This section searches for the biaxial strain in the (0001) plane that gives Nb4CN3 (P3m1) a volume per atom of 13.44 Å³, within 0.01 Å³, using PET-MAD-S 1.6 in UPET. Runs are limited to -2.25, -1.5, -0.75 and 0 %, and no other setting can be chosen.

A first run at 0 % yields 13.52 Å³. The next run uses −0.75 %. It was chosen because the value so far is too high and because stretching a crystal usually gives it more volume. The result is 13.44 Å³. This meets the target within the tolerance, and the search is complete after two runs.